Among 9 crystals that contain nickel, I searched for one with a volume per atom of 14.400 Å³, within 0.080 Å³. The calculations used EAM in LAMMPS 22 Jul 2025, one candidate per run.

Below is the mean atomic mass of each candidate, known before the search.

| candidate | structure | mean atomic mass (u) |
|---|---|---|
| Fe3Co3NiPd2 | P31m | 68.43 |
| Fe2Co6Ni6PdPt | I4mm | 69.93 |
| CoNi6Cu | P4/mmm | 59.33 |
| FeNi4Au2 | R-3m | 97.79 |
| FeCoNiPt | Pm | 92.14 |
| Ni2AgAu | P2/m | 105.56 |
| Ni2PdPt | P4/mmm | 104.72 |
| Co2NiPt | R3m | 92.91 |
| CoNi | NiAs type | 58.81 |

I went by a trend seen in earlier results for crystals that contain nickel. Those with a higher mean atomic mass mostly have a larger volume per atom.

1. The first candidate is CoNi. Its volume per atom comes out as 11.013 Å³.
2. Too low, so I picked Ni2AgAu, whose mean atomic mass is higher at 105.56 u. Its result is 14.373 Å³.

That settles it, after two runs in total.